Among 10 crystals that contain chlorine, we look for one with an effective hole mass of 0.26 mₑ, to within 0.06 mₑ. Candidates are calculated one after another with r2SCAN in GPAW 26.7.0. For each candidate, the band gap is already available from previous calculations:

| candidate | band gap (eV) |
|---|---|
| KAs4ClO6 (P6/mmm) | 3.930 |
| InCl (rock salt) | 1.535 |
| YBi3Cl12 (Im-3m) | 2.472 |
| CsSnIBrCl (P4/mmm) | 0.381 |
| CaCl2 (rutile) | 5.918 |
| AgCl (rock salt) | 1.431 |
| In2ICl (P4/mmm) | 1.025 |
| LiTlCl3 (Fm-3m) | 1.056 |
| BaClF (P4/nmm) | 5.962 |
| TiBN2Cl (I-4m2) | 1.550 |

In earlier results for crystals that contain chlorine, the band gap and the effective hole mass mostly rise together: a larger band gap, a larger effective hole mass. This trend guides the search among the candidates.

The first candidate is InCl. Its effective hole mass comes out at 0.33 mₑ. The last result is too high, so the next candidate has a smaller band gap: LiTlCl3, with 1.056 eV. It gives 0.59 mₑ. Against expectation, LiTlCl3 moved the result away from the target. The band gap alone does not determine the outcome. The search goes on. Since the value exceeds the target, we move to a smaller band gap and take CsSnIBrCl, whose band gap is 0.381 eV. The result is 0.05 mₑ. Linear estimate: band gap about 0.644 eV. Nearest remaining candidate: In2ICl, 1.025 eV. Result: 0.23 mₑ. This is the crystal that was looked for. The search took four runs.